Among 12 crystals of space group R32 that contain oxygen, one is sought whose minimum direct gap equals 3.179 eV, to within 0.100 eV. Candidates are calculated one after another with r2SCAN, using VASP. Prior to these calculations, the structures were relaxed with PBE. The candidates and their known values of the mean atomic mass are presented in the following table.

| candidate | mean atomic mass (u) |
|---|---|
| MgAl2SnO6 | 29.30 |
| YAl2BiO6 | 44.78 |
| MgZrAl2O6 | 26.55 |
| Sc2AlBiO6 | 42.19 |
| LaLu2SbO6 | 70.66 |
| YAl2GaO6 | 30.86 |
| SrSc2TiO6 | 32.14 |
| SrAl2SnO6 | 35.63 |
| RbLiNb2O6 | 37.42 |
| SrZrAl2O6 | 32.88 |
| LaSc3B4O12 | 25.45 |
| YAlO3 | 32.78 |

Among crystals of space group R32 that contain oxygen, previous calculations indicate that a higher mean atomic mass generally accompanies a smaller minimum direct gap. The search is directed accordingly.

Starting with Sc2AlBiO6, the calculated minimum direct gap amounts to 1.987 eV.

Because this value is below the target, the next calculation concerns YAl2GaO6, whose mean atomic mass is lower, at 30.86 u. It returns 3.188 eV.

This crystal thus satisfies the condition of the search, which ends here.